**Finding the biaxial strain in the (0001) plane that gives Y2CdP2Br2 (R3m) a wanted strain normal to the plane**

Here we search for the biaxial strain in the (0001) plane that gives Y2CdP2Br2 (R3m) a strain normal to the plane of 1.099 %, within 0.100 %, using PET-MAD-S 1.6 in UPET. Only the settings -1.5, -0.75, +0.75 and +1.5 % are available for runs.

At +0.75 %, the first result is −0.561 %. The current value is too low. Since a crystal that is stretched in a plane usually gets thinner across it, we choose −1.5 %, and the result is 1.121 %.

This meets the target within the tolerance, and the search ends. An interpolation between the runs puts exactly 1.099 % at about −1.471 %.